### Locating the pressure at which Mg3CdO4 (Pm-3m) reaches a target mean nearest-neighbour distance

Calculations with PBEsol in VASP determine at which pressure the mean nearest-neighbour distance of Mg3CdO4 (Pm-3m) comes to 2.1716 Å within 0.0010 Å. The available settings are limited to 0, 1.5, 3, 4.5 and 6 GPa.

Our starting point is 0 GPa, with a result of 2.1977 Å. The current value is too high. Since pressure usually brings the atoms closer together, the next run uses 3 GPa and gives 2.1841 Å.

A straight line through the last two runs reaches the target at about 5.8 GPa. The nearest available setting is 6 GPa, which gives 2.1716 Å. The result meets the target of 2.1716 Å within the tolerance, so the search stops after three runs.

All runs from the procedure above appear in the following table in the order we carried them out.

| pressure (GPa) | mean nearest-neighbour distance (Å) |
|---|---|
| 0 | 2.1977 |
| 3 | 2.1841 |
| 6 | 2.1716 |